**Which biaxial strain in its plane brings ScSbTeSe2 (single layer) to the wanted band gap**

Here is how I looked for the biaxial strain in its plane that brings the band gap of ScSbTeSe2 (single layer) to 1.08 eV, within 0.01 eV. All runs used PW91 in FLEUR. For the geometries, I used structures relaxed with PBE. Keep in mind that the calculations can only be done at 0, +0.5, +1 and +2 %.

The run at 0 % came first, with 1.15 eV. After the first result came back too high at an end of the range, the search could only go one way. +1 % was next in line and returned 1.08 eV. With 1.08 eV at +1 %, the target of 1.08 eV is reached, in two runs altogether.